Among 12 crystals of four elements, we look for one with a Debye temperature of 178 K ± 10 K. Candidates are calculated one by one with r2SCAN in VASP.

The mean atomic mass of each candidate is already known:

```json
[
  {"candidate": "Ba2NiWO6 (Fm-3m)", "mean atomic mass (u)": 61},
  {"candidate": "CsRbCd2Br6 (Fm-3m)", "mean atomic mass (u)": 92},
  {"candidate": "TiAlFeCo (F-43m)", "mean atomic mass (u)": 47},
  {"candidate": "InBSbN (P3m1)", "mean atomic mass (u)": 65},
  {"candidate": "In2CdSnP4 (I-42m)", "mean atomic mass (u)": 73},
  {"candidate": "Sr6BiPN2 (Fm-3m)", "mean atomic mass (u)": 79},
  {"candidate": "Ba2ZrTiO6 (P4mm)", "mean atomic mass (u)": 51},
  {"candidate": "Al2GaSbP2 (P3m1)", "mean atomic mass (u)": 51},
  {"candidate": "K2TaNbO6 (P4/mmm)", "mean atomic mass (u)": 45},
  {"candidate": "YScInN3 (P3m1)", "mean atomic mass (u)": 48},
  {"candidate": "TiNb2SiC4 (P3m1)", "mean atomic mass (u)": 39},
  {"candidate": "SrAlSnH (P3m1)", "mean atomic mass (u)": 59}
]
```

In earlier results on crystals of four elements, the Debye temperature was mostly lower for those with a higher mean atomic mass. This trend guides the choice.

The first calculation, for Sr6BiPN2, gives a Debye temperature of 320 K. This is too high, so the next candidate has a higher mean atomic mass: CsRbCd2Br6, at 92 u. It gives 180 K. With this result, the crystal fits the target of 178 K, and no further candidates are needed. The search took two runs.